Which of these 9 crystals that contain indium reaches a volume per atom of 26.430 Å³, to within 0.600 Å³? To find out, we run WC calculations in SIESTA 5.4.2, one crystal after another. The following table gives the mean atomic mass of each candidate, known before the search starts.

| candidate | mean atomic mass (u) |
|---|---|
| Sc2In (P6_3/mmc) | 68 |
| Ga5InSb3As2P (Cm) | 84 |
| In2SbP (P-4m2) | 96 |
| Al3InN4 (Pm-3m) | 31 |
| Al2Ga3InAs6 (Cm) | 69 |
| Sc5In2N7 (R-3m) | 39 |
| InSe (Pnnm) | 97 |
| InSbAsP (Pmm2) | 86 |
| Ga2InAs2P (P3m1) | 73 |

Previous results for crystals that contain indium show volume per atom mostly increasing with mean atomic mass, so the candidates are chosen with that in mind.

First up is In2SbP. The calculation gives a volume per atom of 30.302 Å³.

That is too high, so we move to a crystal with a lower mean atomic mass: Ga5InSb3As2P, at 84 u. It gives 26.461 Å³.

The result lies within the tolerance, which makes this crystal the answer.